Which of 11 crystals that contain sulfur has an effective hole mass of 0.781 mₑ, within 0.040 mₑ? Each candidate is calculated in turn. The calculations use r2SCAN in VASP.

Earlier calculations give the minimum direct gap of each candidate. The table lists them.

| candidate | structure | minimum direct gap (eV) |
|---|---|---|
| Pb4Te2SeS | Pmm2 | 0.70 |
| RbKS | P4/nmm | 2.69 |
| Li2GaInS4 | I-4 | 3.13 |
| Ge2SeS | P4/nmm | 0.73 |
| CdPbSeS | P6_3mc | 1.67 |
| Li2MgSnS4 | Pc | 3.08 |
| Cd4TeSe2S | Pm | 0.73 |
| AlGaAg2S4 | I-4 | 2.03 |
| Zn3Se2S | I-4m2 | 2.07 |
| Ge2Sb2Te3S2 | Cm | 0.43 |
| CdS | P3m1 | 1.55 |

Earlier results for crystals that contain sulfur show a trend. Those with a larger minimum direct gap mostly have a larger effective hole mass. This guides the choice. The rule applies only to crystals that contain sulfur. First candidate: Ge2SeS. The calculation gives 0.104 mₑ. The result is below the target. So a crystal with a larger minimum direct gap comes next: AlGaAg2S4, at 2.03 eV. It yields 0.759 mₑ. It matches the target of 0.781 mₑ. The search stops after two runs.